The task is to find the biaxial strain in the (100) plane at which GeSnTe2 (C2/m) has a volume per atom of 29.551 Å³, give or take 0.050 Å³. We use PET-MAD-S 1.6 in UPET 0.3.1 and try one setting after another. Only -1.5, -0.75, 0, +0.75 and +1.5 % are available as settings for the runs, and any answer must be chosen from among them.

To get started, we calculate at 0 % and obtain 29.800 Å³.

With a value that is too high, we can use what physics tells us to pick the next setting. In this case stretching a crystal usually gives it more volume, which points toward −0.75 %, and that setting gives 29.570 Å³. This is close enough to 29.551 Å³ to count as a match, so no further runs are needed. In total we made two runs.